The question was which of 9 crystals that contain magnesium came to an electronic permittivity of 6.450, within 0.030. Candidates were calculated one after the other with PBE+D3(BJ) in VASP 6.6.1.

The minimum direct gap of each candidate was already known from earlier calculations:

```
candidate,minimum direct gap (eV)
MgZnH4O4 (C2/m),3.364
Mg2BrCl3 (P3m1),4.607
MgBr2 (CdI2 type),4.377
MgCdI2Br2 (Pmm2),2.396
MgB2Br8 (P-3m1),2.147
MgB2H8 (P-3m1),4.767
MgSn3O4 (Amm2),2.018
MgCl2 (Pmma),4.362
MgGeO3 (P4mm),2.414
```

The next candidate was chosen using earlier results for crystals that contain magnesium, in which a larger minimum direct gap mostly came with a lower electronic permittivity. First candidate: MgB2Br8. Its electronic permittivity came out as 3.602. Since the value was too low, the next candidate needed a smaller minimum direct gap. MgSn3O4, at 2.018 eV, was run and gave 6.446. The value fell within the tolerance, so the search ended with this crystal.